The question is which share of Cd replaced by Hg brings the longitudinal speed of sound of Cd4Te3Se (Cm) to 3.13 km/s, within 0.03 km/s. Runs with Stillinger-Weber in LAMMPS 22 Jul 2025 are used to find it. Only the settings 25, 50, 75 and 100 % are accessible in the calculations.

The initial setting is 75 %. It gives 2.98 km/s. The first value falls below the target. A second run at 25 % is needed to find the direction, and it gives 3.34 km/s.

Following a straight line through the two latest results, the target should lie near 54 %. The run is made at 50 % and yields 3.15 km/s. This value is within the tolerance. The search ends after three runs.